Let us find, among 11 lanthanum-doped crystals, one whose substitution energy is −1.265 eV within 0.100 eV. We calculate the candidates one by one with MACE-MPA-0+D3(BJ) in MACE.

The table below lists the change in volume per atom of each candidate, known from earlier calculations.

| candidate | crystal structure | defect | change in volume (%) |
|---|---|---|---|
| Ba3Sc2S6 | I4/mmm | La-doped, cell of 33 atoms | −1.330 |
| ZrHfSnS6 | P3m1 | La-doped, cell of 36 atoms | 2.057 |
| MgZn2O3 | P3m1 | La-doped, cell of 36 atoms | 4.154 |
| WS2 | P6_3/mmc | La-doped, cell of 24 atoms | 5.367 |
| ThSiO4 | I4_1/amd | La-doped, cell of 48 atoms | 0.643 |
| HfSe2 | CdI2 type | La-doped, cell of 27 atoms | 4.640 |
| BaSrZrHfO6 | P4/mmm | La-doped, cell of 40 atoms | 4.132 |
| ZrHfO4 | P-4m2 | La-doped, cell of 24 atoms | 5.934 |
| ScAgP2S6 | P-31c | La-doped, cell of 40 atoms | 3.088 |
| Ce2ZrS6 | P-3m1 | La-doped, cell of 36 atoms | 0.428 |
| Sr3Ti2O7 | I4/mmm | La-doped, cell of 24 atoms | 0.048 |

Earlier results for lanthanum-doped crystals show that those with a larger change in volume per atom mostly have a higher substitution energy. We use this to guide the choice.

1. As a first try we take La-doped ZrHfO4. The calculated substitution energy is 2.288 eV.
2. That's above the target. Next is La-doped Sr3Ti2O7, whose change in volume per atom is smaller at 0.048 %, and it gives −1.213 eV.

This crystal meets the target, and we have found it after two runs.